### Finding the biaxial strain in the (0001) plane that gives Si5Ge2Sn (P3m1) a chosen strain normal to the plane

Using PBEsol in VASP 6.6.1, we look for the biaxial strain in the (0001) plane that brings the strain normal to the plane of Si5Ge2Sn (P3m1) to 0.791 %, within 0.070 %. We restrict the search to -1.6, -0.8, +0.8 and +1.6 %, since these are the only settings at which a run is possible.

Our first setting is +0.8 %. It gives −0.378 %. The value so far is too low. Since a crystal that is stretched in a plane usually gets thinner across it, we move to −0.8 %, which gives 0.363 %. The last two runs, joined by a straight line, put the target at about −1.72 %. We take −1.6 % as the nearest setting and find 0.787 %. With this value inside the tolerance, the search is complete after three runs.